I looked for the biaxial strain in the (111) plane at which the extinction coefficient at 193 nm of SiC2N4 (Pn-3m) reaches 1.487, within 0.010, by calculating it with TASK in VASP 6.6.1. Prior to these calculations, the crystal structures were relaxed with HSE06. Only 0, +1.2, +2.4 and +3.6 % can be used as settings.

A first run at +2.4 % results in 1.359. The value is too low. Since one run alone does not indicate the direction, I tried +3.6 % next and obtained 1.289. A linear estimate from the last two points gives about +0.2 %, so I chose the nearest available setting, 0 %. This yields 1.513. Since the results at 0 % and +2.4 % bracket the target, the next run was at +1.2 %, between the two. It yields 1.481. This falls within the tolerance, which ends the search after four runs. An interpolation between the runs places exactly 1.487 at about +0.97 %.